Searching among crystals that contain phosphorus for a given band gap

Calculations with r2SCAN, carried out in GPAW 26.7.0 for one candidate after another, are used to find which of 11 crystals that contain phosphorus has a band gap of 1.7 eV within 0.1 eV. Geometries were taken from an earlier relaxation with PBEsol. The table below lists the mean atomic mass of each candidate, which is already known.

| candidate | structure | mean atomic mass (u) |
|---|---|---|
| GaIn2SbP2 | P3m1 | 81 |
| AlInAsP | Pmm2 | 62 |
| AlGa2P3 | I-4m2 | 43 |
| Al2B2AsP3 | Amm2 | 30 |
| B6P | R-3m | 14 |
| In2AsP | R-3m | 84 |
| In3As2P | I-4m2 | 88 |
| Ga6AsP5 | P3m1 | 54 |
| Ga2B3P5 | Imm2 | 33 |
| Al2Ga2InAs3P2 | Pm | 59 |
| AlGa7Sb2As5P | Pm | 73 |

Within crystals that contain phosphorus, earlier results show the band gap mostly falling as the mean atomic mass rises, so that a higher mean atomic mass points to a smaller band gap. This guides the selection.

The first candidate is Al2Ga2InAs3P2, whose band gap comes out at 1.3 eV. Since the value falls short of the target, the search moves to AlGa2P3, whose mean atomic mass of 43 u is lower. Its result is 1.9 eV. A linear estimate from the two latest results places the target near a mean atomic mass of 48 u. Among the remaining candidates, Ga6AsP5 (54 u) is closest, and its result is 1.6 eV. With this result inside the tolerance, the search among the crystals stops here.